The aim is to identify which of 10 crystals that contain yttrium has a net spin moment per atom of 0.159 μB, to within 0.030 μB. The net spin moment per atom is calculated with PBEsol in the unnamed code, one candidate at a time. For each candidate, the density of states near the Fermi level has been determined in previous calculations, as summarised in the table below.

| candidate | DOS within 0.2 eV of the Fermi level (states/eV per atom) |
|---|---|
| YFeAsO (P4/nmm) | 0.537 |
| BaY2NiO5 (Immm) | 0.300 |
| Y2CrCoO6 (P-6m2) | 0.635 |
| YMnAl (P4/nmm) | 0.885 |
| YMnGa (P4/nmm) | 0.911 |
| KYCoO3 (Imm2) | 0.552 |
| Y2AlFe2Sb (Amm2) | 1.015 |
| Y2MnCoO6 (P-6m2) | 0.444 |
| TbYAl4 (P6/mmm) | 1.563 |
| YMn2GeC (Cmcm) | 0.585 |

Earlier results for crystals that contain yttrium show that those with a higher density of states near the Fermi level mostly also have a larger net spin moment per atom. This tendency guides the choice of candidates here. The first candidate is YFeAsO, with a net spin moment per atom of 0.044 μB. This value is too low, so a crystal with a higher density of states near the Fermi level is considered next: Y2CrCoO6, whose density of states near the Fermi level is 0.635 states/eV per atom. It gives 0.463 μB. A linear estimate from the last two results puts the target near a density of states near the Fermi level of 0.564 states/eV per atom. The closest remaining candidate is KYCoO3 (0.552 states/eV per atom), which yields 0.167 μB. As this value is within the tolerance of the target, the search is concluded, and this crystal is the one sought.